Formation energy among crystals that contain magnesium

Using r2SCAN+D4 in VASP, we calculate the formation energy of 15 crystals that contain magnesium one by one until we find a formation energy of -0.921 eV/atom within 0.080 eV/atom.

Earlier calculations give the volume per atom of each candidate, as listed in the table below.

```
candidate   structure  volume per atom (Å³)
Mg3H4O5         P-3m1                   8.1
Mg2SbTe2     P6_3/mmc                  28.3
MgTe         wurtzite                  33.4
MgCuO2          P-6m2                  10.7
Sr2MgTeO6      P4/mmm                  12.8
MgCdO2           P3m1                  13.9
Mg2SbS2      P6_3/mmc                  24.4
MgHgS2          P-4m2                  24.0
MgZn7Si4        P-43m                  16.8
MgCd2Te2Se         Cm                  32.0
BaMg3O4         Pm-3m                  13.4
MgZn3S4          P3m1                  20.1
MgZn2Au3        P-3m1                  16.1
Mg4CdSe2S3        R3m                  24.3
MgZnO2           P3m1                  11.7
```

In earlier work on crystals that contain magnesium, crystals with a larger volume per atom mostly had a higher formation energy. We rely on this trend, within crystals that contain magnesium, to pick the next candidate.

Starting with Mg2SbTe2, we find a formation energy of -0.356 eV/atom.

The value exceeds the target. Next is MgHgS2, with a smaller volume per atom, namely 24.0 Å³. The calculation gives -0.966 eV/atom.

This crystal matches the target of -0.921 eV/atom, and the search ends after two runs.